Finding the biaxial strain in the (001) plane that gives SrSnO3 (I4/mcm) a set mean nearest-neighbour distance

At which biaxial strain in the (001) plane does SrSnO3 (I4/mcm) reach a mean nearest-neighbour distance of 2.172 Å, within 0.002 Å? SevenNet-0 calculations in SevenNet 0.13.0 answer this. The calculations can be run at -3, -1.5, 0, +1.5 and +3 % and at no other setting.

At 0 %: 2.189 Å. Because stretching a crystal usually moves its atoms apart, a value that is too high calls for −3 %. Result: 2.165 Å. A straight line through the last two runs reaches the target near −2.1 %. The nearest available setting, −1.5 %, gives 2.176 Å. Between neighbouring settings −3 % and −1.5 % the result passes 2.172 Å without coming within the tolerance. Best: −1.5 %, 2.176 Å. Interpolated estimate: about −2.0 %.